We searched for the biaxial strain in the (001) plane that gave Zr4HfO10 (I4/m) a volume per atom of 10.93 Å³, within 0.03 Å³. The calculations used PBEsol in VASP. The answer had to come from runs at -1.5, -0.75, 0, +0.75 and +1.5 %. Those were the only settings allowed.

The first run was at 0 %. It gave 10.78 Å³. We had a value that was too low. The physics was clear: stretching a crystal usually gives it more volume. So +0.75 % came next. Its result was 10.91 Å³. That fell within the tolerance. No further run was needed.